Searching crystals that contain magnesium for a target band gap

The task is to pick out, from 13 crystals that contain magnesium, one with a band gap of 2.61 eV within 0.10 eV. The candidates are calculated singly with rVV10 in the unnamed code.

Here is the mean atomic mass of each candidate, which we already know:

\begin{tabular}{lrr}
\hline
candidate & structure & mean atomic mass (u) \\
\hline
MgGe3O4 & Amm2 & 38 \\
MgH2O2 & P-3m1 & 12 \\
MgPbO2 & P4mm & 66 \\
MgMn2O8 & P-3m1 & 24 \\
Mg2Bi2Te5 & P-3m1 & 123 \\
La2MgMnO6 & R-3 & 45 \\
MgZn2 & cubic Laves & 52 \\
MgCl2 & P4/mmm & 32 \\
Mg2FeBr5Cl & P3m1 & 60 \\
MgCd2Pb3O6 & Imm2 & 81 \\
Li2Mg & cubic Laves & 13 \\
MgO & Pm-3n & 20 \\
MgSn3O4 & P4mm & 56 \\
\hline
\end{tabular}

We lean on earlier results for crystals that contain magnesium, in which a higher mean atomic mass mostly goes together with a smaller band gap.

Starting with MgCl2, we get a band gap of 2.12 eV. Since we fell short, the next candidate is MgO, whose mean atomic mass is lower at 20 u. It comes out at 2.57 eV. This is the one we were looking for, found after two runs.